The ionisation energy of films that contain platinum: a targeted search

Which of 12 films that contain platinum has an ionisation energy of 5.301 eV, within 0.060 eV? We answer this by calculating one candidate at a time with PBE in CP2K 2026.2. We begin from values obtained in earlier calculations. The band gap of each candidate is shown below.

```
candidate         crystal structure                    film  band gap (eV)
Cs2PtBr4F2(110)                   –   8 Å, F at the surface           1.66
Cs2PtBr4Cl2(110)                  –  8 Å, Cl at the surface           1.68
PtSnSe(001)                   P2_13                   6.4 Å           0.69
NiPt3S4(110)                   Pmmm                   9.0 Å           0.24
Cs2PtBr6(110)                     –  8 Å, Br at the surface           1.57
PtSnSe4(110)                   Imma                   8.2 Å           0.34
PtSnS(001)                    P2_13                   9.2 Å           0.55
K2PtBr6(111)                  Fm-3m                  17.3 Å           1.26
PtTe2(10-10)              CdI2 type                   3.5 Å           0.63
PtSb2(001)                     Pa-3                   6.5 Å           0.15
K2PtF6(10-10)                 P-3m1                  10.2 Å           2.51
Cs2PtI2Br4(110)                   –   8 Å, I at the surface           0.89
```

For films that contain platinum, earlier results indicate that the ionisation energy is mostly higher when the band gap is larger. The next candidate is chosen with this in mind. The first calculation, for Cs2PtBr4F2(110), gives 5.806 eV. The value exceeds the target. A candidate with a smaller band gap is Cs2PtI2Br4(110) (0.89 eV), and its result is 5.585 eV. We are above the target and go to a smaller band gap: the calculation for PtSnS(001), with a band gap of 0.55 eV, yields 5.178 eV. The last two results, on a straight line, point to a band gap of roughly 0.65 eV. Among those left, PtTe2(10-10) is closest (0.63 eV). Result: 4.838 eV. Against expectation, the value for PtTe2(10-10) moved away from the target. We keep in mind that the band gap is only a rough guide and carry on. Since we are below the target, we move to a larger band gap. PtSnSe(001), at 0.69 eV, gives 5.286 eV. That meets the target of 5.301 eV, so the search stops with this crystal.